The aim of this part of the work was to locate the thickness of a film with (110) faces for which the mean nearest-neighbour distance of AlN (zinc blende) equals 1.878 Å within a tolerance of 0.001 Å. The calculations were carried out with MEAM in LAMMPS. Since runs are possible only at 6.2, 7.7, 9.3 and 10.8 Å, the answer is restricted to these values.

The first calculation, at 6.2 Å, gives 1.869 Å.

The opening run used an extreme setting and fell short of the target. This left settings on only one side to test, so 9.3 Å was tried next and yielded 1.875 Å.

Although the change went the right way, it was too small, and the next calculation was therefore made further on, at 10.8 Å. It yields 1.878 Å.

This is close enough to the target of 1.878 Å to fall within the tolerance, which ended the search.

The runs described above are summarized in the following table in the sequence in which they were made.

| thickness (Å) | mean nearest-neighbour distance (Å) |
|---|---|
| 6.2 | 1.869 |
| 9.3 | 1.875 |
| 10.8 | 1.878 |